At which pressure does the effective hole mass of CaCl2 (rutile) come to 2.06 mₑ, within 0.02 mₑ? I answered this with WC calculations in FLEUR MaX-R8.1. All structures come from an earlier relaxation with r2SCAN, and I used them as they were. The available settings are 0, 1.5, 3 and 6 GPa. No runs are possible between or beyond these values.

The search began at 0 GPa, with a result of 2.13 mₑ. Starting from the extreme setting gave a result above the target, so there was only one direction left to go. I moved to 3 GPa, and the result was 1.95 mₑ.

A linear estimate from the last two runs points to about 1.2 GPa. I used 1.5 GPa, the closest available setting, and it gave 2.01 mₑ. No setting met the tolerance. The target of 2.06 mₑ lies between the results for 0 GPa and 1.5 GPa, which are neighbouring settings, but neither result is close enough. The closer of the two is 1.5 GPa, at 2.01 mₑ. A straight line between the two results reaches the target at about 0.9 GPa.